**A target minimum optical phonon frequency among crystals of space group C2/m**

A minimum optical phonon frequency of 42.39 cm⁻¹, to within 4.00 cm⁻¹, is wanted from among 10 crystals of space group C2/m. The minimum optical phonon frequency is worked out in the unnamed code with r2SCAN+D3(BJ)-ATM, one crystal at a time. From earlier calculations, the candidates have the following values of volume per atom.

\begin{tabular}{lr}
\hline
candidate & volume per atom (Å³) \\
\hline
AlCl3 & 22.4 \\
Sc4AlN5 & 10.7 \\
BaC2 & 23.2 \\
AlGaO3 & 10.0 \\
ZrHf2S6 & 22.7 \\
Nb2O5 & 14.0 \\
MgSiO3 & 9.9 \\
CaC2 & 16.0 \\
ZnCd2C3N6 & 12.2 \\
Sc4InN5 & 11.5 \\
\hline
\end{tabular}

Earlier results suggest a rule for crystals of space group C2/m. Those with a larger volume per atom mostly show a lower minimum optical phonon frequency, and the next candidate is picked accordingly. Starting with CaC2, the result is 97.02 cm⁻¹. Above the target, so the search moves to a larger volume per atom. ZrHf2S6, with 22.7 Å³, gives 55.24 cm⁻¹. Too high. The next candidate should have a larger volume per atom, so BaC2 (23.2 Å³) is tried. It gives 42.69 cm⁻¹. That result meets the target of 42.39 cm⁻¹, and the search stops after three runs.